Strain along [111] under uniaxial stress required for a target volume per atom in Ge3Sn4C (P-43m)

At which strain along [111] under uniaxial stress does the volume per atom of Ge3Sn4C (P-43m) reach 25.606 Å³, within 0.004 Å³? Calculations with CHGNet 0.3.0 in the chgnet package answer this. Runs are available only at -1.2, 0, +1.2 and +2.4 %.

A first calculation at 0 % yields 25.550 Å³.
It is known that stretching a crystal usually gives it more volume. The value so far being too low, +1.2 % was chosen next and gave 25.608 Å³.
This meets the target of 25.606 Å³ within the tolerance, and the search stops after two runs.